The target was a density of 6.80 g/cm³, within 0.30 g/cm³, among 12 crystals that contain aluminium. Calculations used PBEsol in Quantum ESPRESSO 7.5, one candidate at a time. The mean atomic mass of each candidate was already known and is listed below.

| candidate | mean atomic mass (u) |
|---|---|
| TiNb2Al (P4/mmm) | 65.2 |
| AlCu2Ru (F-43m) | 63.8 |
| Al2Ga3InSb6 (P3m1) | 92.4 |
| AlRh7 (Fm-3m) | 93.4 |
| AlCoCu (Imma) | 49.8 |
| Al6CoNiRu (P3m1) | 42.3 |
| Al2CoO4 (spinel) | 25.3 |
| AlIn4SbAs4 (I-4) | 90.8 |
| Al4CuRu (P2_1/m) | 45.4 |
| YSc4AlN6 (P4mm) | 31.6 |
| AlGaB2N4 (Cm) | 21.8 |
| HfTa3Al2C2 (P3m1) | 99.9 |

For crystals that contain aluminium, earlier results indicated that the density was mostly higher when the mean atomic mass was higher. Candidates were picked on that basis. For Al6CoNiRu, the first candidate, the result was 4.58 g/cm³. Too low. A higher mean atomic mass was sought, and TiNb2Al, at 65.2 u, gave 6.50 g/cm³. It matched 6.80 g/cm³ within the tolerance, which identified it as the crystal looked for. The search took two runs.